## Tuning the volume per atom of TiCo3 (Cu3Au type) by strain along [111] under uniaxial stress

At which strain along [111] under uniaxial stress does the volume per atom of TiCo3 (Cu3Au type) come to 11.338 Å³, within 0.010 Å³? We answer this with calculations using PBEsol in Quantum ESPRESSO. Calculations were possible only at 0, +0.8, +1.6 and +2.4 %.

At 0 %, the first calculation gives 11.216 Å³. The value so far is too low. Since stretching a crystal usually gives it more volume, the next setting should lie on the side that corrects this, so we try +0.8 %, which gives 11.264 Å³. A straight line through the last two runs reaches the target at about +2.03 %. The nearest available setting is +2.4 %, which gives 11.361 Å³. Between +0.8 % and +2.4 % the result crosses the target. At +1.6 %, in that range, we get 11.312 Å³. The results for +1.6 % and +2.4 %, two neighbouring settings, bracket the target of 11.338 Å³, but each lies outside the tolerance. The nearest is the one for +2.4 %, which gives 11.361 Å³. A straight line between the two results crosses the target at about +2.02 %.

To keep track of them, the runs are listed here in the same order in which they were done.

| strain (%) | volume per atom (Å³) |
|---|---|
| 0 | 11.216 |
| 0.8 | 11.264 |
| 2.4 | 11.361 |
| 1.6 | 11.312 |